This entry searches for the biaxial strain in the (010) plane at which Ga2O3 (C2/m) has a mean nearest-neighbour distance of 1.883 Å, within 0.001 Å. All runs use MACE-MPA-0 in MACE 0.3.16. Runs are available only at -1.5, -0.75, 0, +0.75 and +1.5 %.

First run: 0 %, giving 1.886 Å. Current value: too high. It is known that stretching a crystal usually moves its atoms apart. That points to −1.5 %, which gives 1.871 Å.

Since the target falls between the runs at −1.5 % and 0 %, −0.75 % is tried next. It gives 1.879 Å. Result: no setting found. The target, 1.883 Å, sits between the values for the neighbouring settings −0.75 % and 0 %. 0 % is nearest with 1.886 Å. A linear estimate places 1.883 Å at about −0.32 %.

Each run from the text above is listed here in the order it was done.

```
strain (%)  mean nearest-neighbour distance (Å)
0                                         1.886
−1.5                                      1.871
−0.75                                     1.879
```